Selecting one of the crystals of space group P3m1 that contain nitrogen by its elastic constant C13

Which of 8 crystals of space group P3m1 that contain nitrogen has an elastic constant C13 of 197.09 GPa, within 5.00 GPa? The elastic constant C13 is calculated one candidate at a time with PET-OMat-S in UPET 0.3.1.

The table below lists the volume per atom of each candidate from earlier calculations.

```
candidate   volume per atom (Å³)
TiCrMoN3                    9.49
YScInN3                    13.07
SnPbSbN                    24.40
AlGaIn6N8                  14.71
CoSnN2                     13.09
Hf8Al2C3N3                 14.23
TiCrWN3                     9.52
Hf3Nb3CN5                  11.48
```

The choice is guided by earlier results for crystals of space group P3m1 that contain nitrogen. In these, the elastic constant C13 is mostly lower where the volume per atom is larger.

The first candidate is TiCrMoN3. Its elastic constant C13 comes out at 212.13 GPa. The result exceeds the target. We move to TiCrWN3, with a larger volume per atom of 9.52 Å³, and get 225.50 GPa. The result for TiCrWN3 moved away from the target, against the rule of thumb. The volume per atom is not all that counts. The search continues. To bring the value down, a crystal with a larger volume per atom is chosen. This is Hf3Nb3CN5 (11.48 Å³), which gives 196.19 GPa. This is the crystal sought. The search ends after three runs.